We ask at which biaxial strain in the (001) plane the volume per atom of NiPtRu2Ge4 (Pm) reaches 15.4 Å³, within 0.1 Å³. We answer this with PBE calculations in GPAW 26.7.0. Calculations are available only at -0.8, 0, +0.8 and +1.6 %.

Our first run uses 0 % and returns 15.1 Å³. The result to date is too low. The next step follows from the fact that stretching a crystal usually gives it more volume. Setting +0.8 % gives 15.2 Å³.

The direction is correct and the distance is not yet sufficient. A run at +1.6 % returns 15.4 Å³. This is within the tolerance, so no further run is needed.

All runs are listed below in the order in which they were made.

```
strain (%),volume per atom (Å³)
0,15.1
0.8,15.2
1.6,15.4
```